# Tuning the density of states near the Fermi level of Pt3Ru5 (P-6m2) by biaxial strain in the (0001) plane

At which biaxial strain in the (0001) plane does the density of states near the Fermi level of Pt3Ru5 (P-6m2) come to 1.03 states/eV per atom, within 0.01 states/eV per atom? Calculations with PBEsol in VASP are used to answer this. No runs can be made at settings other than -2, -1, 0, +1 and +2 %.

The initial run is at 0 %. It gives 1.10 states/eV per atom. This is above the target, and one run does not show which direction lowers it, so a second run is made at -2 %. It gives 1.03 states/eV per atom. This meets the target within the tolerance. The search ends after two runs.